# Finding the share of Si replaced by In at which Si5Ge7 (Cm) reaches a given distance to the site's neighbours

At which share of Si replaced by In does the distance to the site's neighbours of Si5Ge7 (Cm) reach 2.5914 Å, within 0.0090 Å? r2SCAN calculations in VASP answer this. Calculations are available only at the following settings: 0, 6.67, 10 and 20 %.

The run at 0 % comes first and gives 2.3910 Å. Since the first run sat at the edge of the available settings and fell short, the next run uses 6.67 % from the remaining side. The result is 2.5509 Å. The last step fell short of the target, so the search continues to 10 %, which gives 2.5691 Å. Moving further in the same direction, the run at 20 % gives 2.5908 Å. This is within the tolerance, which ends the search after four runs.